I look among 10 single layers for one with an effective electron mass of 0.10 mₑ within 0.01 mₑ, calculating each candidate in turn with PBE+D4 in CP2K 2026.2. The table gives the minimum direct gap of each candidate, taken from earlier calculations.

```
candidate	minimum direct gap (eV)
Bi2TeSe2	1.3
Bi3SbTe6	1.2
Ga2TeSe	1.2
InBi2SbS6	1.4
In2S3	1.8
Al4TeSe2S	1.5
SbPO4	4.1
In4TeSe2S	1.3
InBi2SbTe6	0.9
Bi2S3	1.6
```

For single layers, a larger minimum direct gap has mostly gone with a larger effective electron mass in earlier results, and this guided my choice. My first calculation is for Bi2S3 and gives 0.33 mₑ. To bring the value down, I pick Bi3SbTe6, with a smaller minimum direct gap (1.2 eV), and get 0.10 mₑ. So this crystal is the one I was looking for, found after two runs.